Question: at what strain along [010] under uniaxial stress is the transverse strain of Ca2ZnPt (Amm2) equal to −0.25 %, within 0.05 %? Method: PBE calculations with VASP. The choice is limited to -1.6, -0.8, +0.8 and +1.6 %, the only settings at which runs can be made.

We start at −0.8 % and get 0.25 %. The current value is too high. Since a crystal that is stretched in one direction usually shrinks across it, we choose +0.8 %, and the result is −0.23 %. That is close enough to −0.25 %, so we stop.